Goal: the share of Pb replaced by Sn where PbTe (rock salt)'s mean nearest-neighbour distance comes to 3.16 Å, within 0.01 Å. Calculations are done with PBEsol in SIESTA 5.4.2. We can run the calculation at 0, 25, 50, 75 and 100 % only.

First run: 75 %. Result: 3.18 Å. The result is too high. To find which way to go, the next run is at 50 %. It gives 3.20 Å. A linear estimate from the last two runs gives about 100 %. The closest setting we can use is 100 %. The result is 3.16 Å. The result is close enough to 3.16 Å. The search ends after three runs.

All runs described above are listed here in order.

| share replaced (%) | mean nearest-neighbour distance (Å) |
|---|---|
| 75 | 3.18 |
| 50 | 3.20 |
| 100 | 3.16 |